To find out which pressure gives SiGe (Cm) a lattice parameter c of 5.5276 Å, within 0.0020 Å, we carry out a series of Tersoff calculations in LAMMPS. Calculations are available only at the following settings: 0, 0.5, 1 and 1.5 GPa.

The first run, at 0 GPa, gives 5.5376 Å. With the result too high, we can rely on a simple physical fact: pressure usually shortens the lattice parameters. The setting that this suggests next is 0.5 GPa, and it gives 5.5268 Å. Since this agrees with 5.5276 Å within the tolerance, the search is complete after two runs. For reference, an interpolation between the runs gives about 0.463 GPa for exactly 5.5276 Å.